Which strain along a shortest lattice vector under uniaxial stress gives MoS2 (single layer) an electron affinity of 4.334 eV, within 0.010 eV, is determined here by calculations with PBE in VASP. Runs could be performed at -1.5, 0, +1.5 and +3 % and at no other settings.

At 0 %, the first run yields 4.246 eV. This is too low, and one run does not show which way to go, so a second run is made at +3 %. It gives 4.430 eV. By a linear estimate from the last two runs, the target lies at about +1.4 %. At +1.5 %, the nearest setting available, the value is 4.333 eV. With 4.333 eV at +1.5 %, the search ends after three runs.